We search 13 crystals of space group R3c for a minimum direct gap of 5.360 eV, within 0.100 eV. The calculations use PBE0@PBE in GPAW 26.7.0. One candidate is done at a time. A relaxation with PBEsol preceded these calculations. The table gives the mean atomic mass, known for all candidates.

```
candidate  mean atomic mass (u)
MgSnO3                    38.20
AlInO3                    37.96
Ag3AsO3                   63.79
GaInS3                    56.14
AlBiS3                    66.43
LiBiO3                    52.78
AlInS3                    47.60
NaTaO3                    50.39
GaBiS3                    74.98
LiTaO3                    47.18
GaInO3                    46.51
NaNbO3                    32.78
InBiS3                    84.00
```

For crystals of space group R3c, a higher mean atomic mass mostly goes with a smaller minimum direct gap. We use this to pick the next candidate.

The first candidate is LiTaO3. Its minimum direct gap comes out at 6.408 eV. Too high. Next comes a crystal with a higher mean atomic mass, GaInS3 (56.14 u). Result: 2.131 eV. A straight line through the last two results puts the target at a mean atomic mass of about 49.38 u. Of the candidates left, NaTaO3 comes nearest, at 50.39 u. It gives 5.316 eV. That is close enough to 5.360 eV. This crystal is the answer.